Our target is a density of 4.284 g/cm³ for Si2GeSn (R3m), with a tolerance of 0.010 g/cm³. The setting we vary is the biaxial strain in the (10-10) plane, and each run uses GFN1-xTB in tblite 0.8.0. Calculations are available only at the following settings: -3, -1.5, 0, +1.5 and +3 %.

Our first setting is -3 %. The result is 4.329 g/cm³. The next run uses 0 %. It was chosen because the value so far is too high and because stretching a crystal usually lowers its density. The result is 4.181 g/cm³. A linear estimate based on the last two runs points to about -2.1 %. At -1.5 %, the closest setting available, we obtain 4.255 g/cm³. The workflow stops here and reports that no setting reaches the target. The target of 4.284 g/cm³ lies between the results of the adjacent settings -3 % and -1.5 %, and neither is within the tolerance. Of the two, -1.5 % is closer, giving 4.255 g/cm³. A linear estimate between them suggests about -2.1 %.